Among 10 crystals of two elements, one with an elastic constant C11 of 136.83 GPa, within 10.00 GPa, is sought. Calculations with MACE-MPA-0 in MACE are run one candidate at a time. The mean nearest-neighbour distance of every candidate is known from earlier calculations. We list them below.

| candidate | structure | mean nearest-neighbour distance (Å) |
|---|---|---|
| TaFe3 | Cu3Au type | 2.6121 |
| Mo3Sb2 | R-3m | 2.7286 |
| NbV | CsCl type | 2.7333 |
| La3In | Cu3Au type | 3.5892 |
| V7Pt | Im-3m | 2.6028 |
| In2Au | antifluorite | 2.8992 |
| SiC | P-6m2 | 1.7722 |
| CuIr | P4/mmm | 2.6580 |
| Ta3Cr5 | P4/mmm | 2.5964 |
| NbNi3 | P6_3/mmc | 2.5437 |

Among crystals of two elements, a larger mean nearest-neighbour distance mostly goes with a lower elastic constant C11. This follows from earlier results and guides the search.

1. First, La3In is calculated. The result is 59.90 GPa.
2. Too low. A crystal with a smaller mean nearest-neighbour distance is next. In2Au has 2.8992 Å and gives 75.22 GPa.
3. The value falls short of the target. Mo3Sb2, whose mean nearest-neighbour distance is smaller at 2.7286 Å, is calculated next. It gives 134.37 GPa.

This matches the target of 136.83 GPa. The search stops with this crystal.